Problem: find the strain along [11-20] under uniaxial stress for which the density of CoCu (WC type) is 9.282 g/cm³, within 0.007 g/cm³. Method: calculations with PBEsol, carried out in GPAW 26.7.0. The available settings are -1, 0, +1 and +2 %, and no other values can be run.

Starting at -1 %, we obtain 9.303 g/cm³. It is known that stretching a crystal usually lowers its density. Since the value so far is too high, this points the search toward 0 %, and that setting gives 9.269 g/cm³. The closest result is the one for 0 %, at 9.269 g/cm³, but it is still outside the tolerance. The target of 9.282 g/cm³ lies between the results for the neighbouring settings -1 % and 0 %, and a straight line between those two results reaches it at about -0.4 %.